For Na3CuO2 (Ibam), the volume per atom depends on the biaxial strain in the (001) plane. The aim is a volume per atom of 13.81 Å³, within 0.03 Å³. We calculate it with PET-OMat-S in UPET. The choice of setting is limited. A run can be made at -2.4, -1.6, -0.8 and 0 % only.

A first calculation at 0 % yields 14.06 Å³. The current value is too high. We recall that stretching a crystal usually gives it more volume. This points to -0.8 % as the next setting, and the calculation gives 13.91 Å³. A linear estimate from the last two results points to about -1.33 %. We take the closest setting, -1.6 %, and obtain 13.75 Å³. The settings -1.6 % and -0.8 % are neighbours, and the target of 13.81 Å³ lies between their results. Neither result is within the tolerance. The closest is -1.6 %, with 13.75 Å³. A straight line between the two results reaches the target at about -1.30 %.

The following table summarises the runs. The order is that in which they were carried out.

```
strain (%)  volume per atom (Å³)
0                          14.06
-0.8                       13.91
-1.6                       13.75
```